Task: among 8 crystals of two elements, find one with an elastic constant C33 of 290.0 GPa (tolerance 8.0 GPa). Method: PBEsol, in the unnamed code, one candidate per run. Values of volume per atom from earlier calculations are as follows.

| candidate | volume per atom (Å³) |
|---|---|
| Lu2O3 (R-3c) | 13.422 |
| ThSi2 (I4_1/amd) | 19.980 |
| CuO (wurtzite) | 10.958 |
| Y2Se3 (P-3m1) | 25.780 |
| Ta2Ni (I4/mcm) | 15.213 |
| Th2Zn (I4/mcm) | 25.677 |
| RuGe2 (I4/mcm) | 15.296 |
| ZrAu2 (I4/mmm) | 18.257 |

The choice is guided by earlier results for crystals of two elements, in which those with a larger volume per atom mostly have a lower elastic constant C33.

First candidate: RuGe2, with an elastic constant C33 of 304.2 GPa.

Above the target, so the choice moves to a larger volume per atom. ZrAu2 (18.257 Å³) gives 293.1 GPa.

ZrAu2 meets the target with 293.1 GPa, after two runs.